The density of CsCaF3 (cubic perovskite) is to be brought to 4.474 g/cm³, within 0.020 g/cm³, by a suitable choice of pressure. The calculations use PBEsol in GPAW. Only the settings 0, 2, 4 and 6 GPa are available for runs.

The result of the first run, at 0 GPa, is 4.201 g/cm³. It is known that pressure raises the density. As the value obtained so far is too low, the search moves to 4 GPa, and the result there is 4.477 g/cm³.

The target, 4.474 g/cm³, is reached within the tolerance, so the search ends. By interpolation between the runs, the setting for exactly 4.474 g/cm³ is about 3.96 GPa.